**Search over pressure for the density of Zr2CS (P6_3/mmc)**

Zr2CS (P6_3/mmc), density. Want 6.504 g/cm³, within 0.010 g/cm³. Will scan pressure. PBEsol calculations in Quantum ESPRESSO. Settings are limited to 0, 2.5, 5 and 7.5 GPa. Other values cannot be run.

Started at 0 GPa. Result: 6.264 g/cm³.

2.5 GPa is next, because pressure raises the density and the value so far is too low. It gives 6.348 g/cm³.

By a straight line through the last two points, the target lies at about 7.1 GPa. The run at 7.5 GPa, the closest setting available, gives 6.507 g/cm³.

That is within the tolerance. We stop here.